The task: find the pressure that gives TiSnPb2O6 (P4/mmm) a lattice parameter a of 3.9595 Å, within 0.0030 Å. We use PET-MAD-S 1.6 in UPET. Only the settings 0, 3, 6 and 9 GPa are available for a run, and the search stays within them.

We start at 6 GPa and obtain 3.9790 Å.

At this point the value is too high. The next run uses 9 GPa, because pressure usually shortens the lattice parameters, and it gives 3.9593 Å.

With this value inside the tolerance, no further run is needed.